Calculations at the PET-OMAD-S level in UPET are used here to find at which biaxial strain in the (001) plane the volume per atom of LaNbO4 (I4_1/a) equals 14.36 Å³, within 0.01 Å³. Runs are possible only at the following settings: -1, 0, +1 and +2 %.

Starting at -1 %, the calculation gives 14.12 Å³. Our value at this stage is too low, and stretching a crystal usually gives it more volume. The next setting is therefore +1 %, with a result of 14.29 Å³.

From the last two runs, a straight line puts the target at about +1.8 %. Closest to that is +2 %, with a result of 14.36 Å³. Here the result falls within the tolerance around the target 14.36 Å³, and the search ends.